The share of Ti replaced by La is sought at which TiO2 (rutile) has a lattice parameter a of 4.6208 Å within 0.0100 Å. Each run is an r2SCAN calculation in the unnamed code. The choice of setting is restricted to 0, 6.25, 12.5 and 25 %.

The search begins at 25 %, giving 4.9662 Å. Since the first run, at an extreme setting, came out too high, only the settings on one side remain. Setting 6.25 % follows and gives 4.6473 Å.

Right direction, too short a step. The next run, further on at 0 %, gives 4.5968 Å. The search ends without a match. Settings 0 % and 6.25 % are neighbours whose results bracket 4.6208 Å, yet both fall outside the tolerance. Closest is 0 %, at 4.5968 Å, and a straight line between the two results meets the target near 3.0 %.